For 11 arsenic-doped crystals, a gap between filled and empty levels of 0.96 eV is sought, within 0.08 eV. One candidate at a time is calculated, using HSE06 in the unnamed plane-wave code.

Earlier calculations give the following values of change in volume per atom for the candidates.

| candidate | crystal structure | defect | change in volume (%) |
|---|---|---|---|
| GaP | zinc blende | As-doped, cell of 32 atoms | 1.4 |
| MgSiO3 | Pnma | As-doped, cell of 40 atoms | 6.4 |
| TiFe4Si3 | P4/mmm | As-doped, cell of 32 atoms | 1.0 |
| GaN | zinc blende | As-doped, cell of 32 atoms | 2.1 |
| Ga4CdSb4Se | R3m | As-doped, cell of 40 atoms | −0.2 |
| TiO2 | I4_1/amd | As-doped, cell of 30 atoms | 6.4 |
| BaTiO3 | Amm2 | As-doped, cell of 40 atoms | 6.7 |
| Ga4SnSb2Te | I-42m | As-doped, cell of 32 atoms | −1.9 |
| BiVO4 | I4_1/a | As-doped, cell of 24 atoms | 3.5 |
| Sr2Ca2BiSbO | I4mm | As-doped, cell of 35 atoms | −1.5 |
| Cu2GeTeS2 | Imm2 | As-doped, cell of 30 atoms | 0.7 |

For arsenic-doped crystals, earlier results indicate that change in volume per atom and gap between filled and empty levels mostly rise together. The candidates are chosen with this in mind. For As-doped GaN, taken first, a gap between filled and empty levels of 1.46 eV is found. Too high a value is found. Next comes As-doped TiFe4Si3, whose change in volume per atom is smaller, at 1.0 %. The result is 0.00 eV. A straight line through the last two results puts the target at a change in volume per atom of about 1.7 %. Of the crystals left, As-doped GaP comes nearest, with 1.4 %. It gives 0.94 eV. The crystal sought has therefore been found.